Finding the share of Ti replaced by Gd that gives SrTiO3 (cubic perovskite) the wanted lattice parameter a

Here's a search for the share of Ti replaced by Gd at which SrTiO3 (cubic perovskite) has a lattice parameter a of 3.9987 Å (tolerance 0.0060 Å). All runs are PBEsol, done in the unnamed code. For reference, the setup only allows runs at 0, 7.14, 12.5 and 25 %.

At 7.14 %, the first calculation comes out at 3.9204 Å. Too low. With only one point it isn't clear which way to move, so I tried 12.5 % next and got 3.9452 Å. From the last two runs, a linear estimate gives about 24.1 %. The next run is at 25 %, the closest setting available, and it gives 4.0029 Å. Good enough, as it's inside the tolerance, and the search ends there.